Among 8 crystals of two elements, we seek a volume per atom of 13.30 Å³, within 0.60 Å³. Each trial is one PBEsol calculation in the unnamed code.

For each candidate, the mean atomic mass is given:

```
candidate           mean atomic mass (u)
SbO (Pm-3m)                           69
Mn3Ge (P6_3/mmc)                      59
Nb3Cu (Cmmm)                          86
LiGa3 (Cu3Au type)                    54
BaSe3 (P-42_1m)                       94
Li2O (Pnma)                           10
TiAu (WC type)                       122
CdTe5 (Pmna)                         125
```

Earlier results for crystals of two elements show mean atomic mass and volume per atom mostly rising together: a higher mean atomic mass, a larger volume per atom. The next candidate is chosen accordingly.

We start with SbO: 16.44 Å³.

Too high, so the next pick has a lower mean atomic mass: LiGa3, 54 u, giving 15.90 Å³.

To bring the value down, we choose a lower mean atomic mass. Li2O has 10 u and gives 7.60 Å³.

The results so far and the rule guiding the search place the mean atomic mass of the wanted crystal between 10 u and 54 u. No untried candidate lies in this range, so the search ends without a match. The closest result was that of LiGa3, at 15.90 Å³.